Search for a prescribed minimum direct gap among crystals that contain sodium

Using FLEUR with PBE, we screen 10 crystals that contain sodium one by one for a minimum direct gap of 2.496 eV within 0.100 eV. Structures were relaxed beforehand with PBEsol.

The mean atomic mass, already known, is listed for each candidate:

```
candidate          mean atomic mass (u)
Na3BrCl2 (I4/mmm)                 36.63
Na3Sb (P6_3/mmc)                  47.68
NaLaSn2O6 (I-42m)                 49.53
Na2HgO2 (I4/mmm)                  55.71
Na2IF (R-3m)                      47.97
NaYSe2 (R-3m)                     67.46
NaPTeSe (R3m)                     65.13
Na2BrF (R-3m)                     36.22
NaInCl4 (R-3m)                    46.60
Na2ClF (R-3m)                     25.11
```

Among crystals that contain sodium, a higher mean atomic mass has mostly gone with a smaller minimum direct gap in earlier results, and this guides the search. For Na2IF, the first candidate, the minimum direct gap is 1.830 eV. The value is too low. NaInCl4, with a lower mean atomic mass (46.60 u), gives 2.437 eV. This is the crystal sought, found after two runs.